### Picking a crystal by its transverse speed of sound from crystals that contain chlorine

Which of 8 crystals that contain chlorine has a transverse speed of sound of 1.65 km/s, within 0.05 km/s? We calculate the transverse speed of sound for one candidate at a time, with r2SCAN+D3(BJ) in GPAW.

The mean atomic mass of every candidate is already known:

```
candidate	structure	mean atomic mass (u)
CsPbCl3	cubic perovskite	89.29
AgCl	rock salt	71.66
KCl	rock salt	37.27
CsCl	rock salt	84.18
Li6IBrCl4	Cmmm	32.52
RbCl	rock salt	60.46
Li3BrCl2	I4/mmm	28.60
CsCl	CsCl type	84.18
```

Earlier results for crystals that contain chlorine show that those with a higher mean atomic mass mostly have a lower transverse speed of sound. We use this to guide the choice.

First comes Li3BrCl2: 3.01 km/s. The result is above the target, so we move to a higher mean atomic mass. The crystal CsCl (CsCl type), at 84.18 u, gives 1.76 km/s. A straight line through the last two results puts the target at a mean atomic mass of about 89.07 u. Of the crystals left, CsPbCl3 (89.29 u) comes nearest, and it gives 1.62 km/s. That matches 1.65 km/s closely enough, and we have found our crystal.